## Finding the share of Sb replaced by As at which InSb (zinc blende) reaches the wanted maximum zone-centre vibration frequency

We look for the share of Sb replaced by As at which InSb (zinc blende) has a maximum zone-centre vibration frequency of 169 cm⁻¹, within 3 cm⁻¹. All runs use PBE in VASP. Only the settings 0, 25, 50, 75 and 100 % are available for runs.

The first run, at 75 %, gives 190 cm⁻¹. This is too high, and one run does not show which way to go, so a second run follows at 25 %. It gives 180 cm⁻¹. The last step moved toward the target without reaching it. At 0 %, further on, the result is 163 cm⁻¹. The target of 169 cm⁻¹ lies between the results for 0 % and 25 %, which are neighbouring settings, but neither result is within tolerance. The closest is 0 %, with 163 cm⁻¹. A straight line between the two results reaches the target at about 9 %.

All runs described above, in the order made:

| share replaced (%) | max. vibration at Γ (cm⁻¹) |
|---|---|
| 75 | 190 |
| 25 | 180 |
| 0 | 163 |